**Finding the right biaxial strain in the (110) plane for a chosen mean nearest-neighbour distance in LaCuSeO (P4/nmm)**

For LaCuSeO (P4/nmm), the aim is a mean nearest-neighbour distance of 2.458 Å, within 0.001 Å. The question is what biaxial strain in the (110) plane gets there, and PBE calculations in CP2K answer it. Runs are possible at -2, -1, 0, +1 and +2 %, and at no other settings.

A first calculation is made at 0 %. It returns 2.469 Å.
It is well established that stretching a crystal usually moves its atoms apart. Given that the current value is too high, -2 % is the natural next choice, and it yields 2.458 Å.
That is within the tolerance, so the search ends after two runs.